Longitudinal speed of sound of YAs (rock salt) as a function of share of As replaced by P

Task: find the share of As replaced by P at which YAs (rock salt) has a longitudinal speed of sound of 5.2 km/s, give or take 0.1 km/s. Each run uses PBEsol in VASP. We can only run the calculations at 0, 25, 50, 75 and 100 %.

We start at 100 %. The result is 6.2 km/s.

The first setting was the outermost one available. Its value was too high. So the remaining choices all lie on one side. We try 50 % next and obtain 5.7 km/s.

That step went the right way but not far enough. We go further, to 0 %. This gives 5.2 km/s.

This meets the target of 5.2 km/s. We stop here.